The aim was to find the pressure at which the lattice parameter c of Cu3AsSe3S (R3m) reached 9.1573 Å, within 0.0200 Å. Calculations with LDA in VASP 6.6.1 were used to answer this. Calculations could be carried out only at 0, 1, 2 and 4 GPa.

The search began at 2 GPa, which gave 9.2137 Å. The current value was too high, and pressure usually shortens the lattice parameters. Accordingly, 4 GPa was chosen as the next setting. Its run gave 9.1246 Å. No available setting met the tolerance. Settings 2 GPa and 4 GPa were neighbours whose results bracketed the target of 9.1573 Å, yet both fell outside the tolerance. The closest result, 9.1246 Å, came from 4 GPa. Linear interpolation between them placed the target at about 3.3 GPa.